# Finding the biaxial strain in its plane that gives WMoSe4 (single layer) a target minimum optical phonon frequency

The task is to find the biaxial strain in its plane at which the minimum optical phonon frequency of WMoSe4 (single layer) reaches 95.6 cm⁻¹, within 0.5 cm⁻¹. Each run is a PBE calculation in GPAW. Runs are available only at the following settings: -2, -1, 0, +1 and +2 %.

The initial run is made at -2 % and gives 105.2 cm⁻¹.

With the first run at an end of the range and its value too high, only one direction is left to explore. The workflow continues with -1 %: 102.6 cm⁻¹.

Drawing a straight line through the last two results puts the target near +1.7 %. The next run uses +2 % and gives 95.8 cm⁻¹.

That lies within the tolerance, which ends the search.